# Choosing the biaxial strain in the (111) plane that gives NaBr (rock salt) a target band gap

The band gap of NaBr (rock salt) is to be brought to 3.826 eV, within 0.010 eV, by choosing the biaxial strain in the (111) plane. Calculations use PBEsol in VASP. Only the settings 0, +1, +2 and +3 % are available for calculation.

At 0 %, the first run yields 4.080 eV.

A value that is too high at the end of the range leaves only one direction open. This was the case for the first run. The next run used +2 %. The calculation gave 3.912 eV.

A straight line through the last two runs reaches the target at about +3.0 %. The nearest available setting is +3 %, which gives 3.831 eV.

This is within the tolerance. The search is complete.